For SiSnPb2Sb4 (I-4), the pressure that gives a volume per atom of 29.036 Å³, within 0.100 Å³, is sought here with optB88-vdW in SIESTA. Calculations can be carried out only at the following settings: 0, 1.5, 3 and 4.5 GPa.

A first run at 0 GPa yields 29.894 Å³.

So far the result is too high, and pressure lowers the volume per atom. This points to 1.5 GPa as the next setting, which yields 29.015 Å³. That result lies within the tolerance, so the search stops here after two runs.